## Search over share of S replaced by Te for a chosen lattice parameter c of Cu3SbS4 (I-42m)

Which share of S replaced by Te brings the lattice parameter c of Cu3SbS4 (I-42m) to 11.583 Å, give or take 0.070 Å? The answer comes from PBEsol calculations in VASP 6.6.1. The data set covers 0, 25, 50, 75 and 100 % and no intermediate settings.

First, at 100 %: 11.983 Å.

A first run at the edge of the range gave a value that was too high. Because settings remain on one side only, 50 % is tried next. It gives 11.296 Å.

The last two runs, joined by a straight line, point to about 71 %. The nearest setting available is 75 %, and it gives 11.621 Å.

This is within the tolerance, so the search ends here.